How the strain along [11-20] under uniaxial stress sets the minimum direct gap of Li2TaNbO6 (R-3)

The aim here is to find the strain along [11-20] under uniaxial stress at which Li2TaNbO6 (R-3) has a minimum direct gap of 3.02 eV, give or take 0.01 eV, using calculations with PBEsol in Quantum ESPRESSO 7.5. The calculations can only be run at a fixed set of settings, however: -1, 0, +1 and +2 %.

The first run, at 0 %, gives 3.00 eV. So far the value is too low, and with a single run there is no telling which direction helps. At +1 %, the second run gives 2.97 eV. A linear estimate from the last two runs points to roughly -0.7 %, so the next run is at -1 %, the nearest available, giving 3.02 eV. That is within the tolerance, so the search stops here.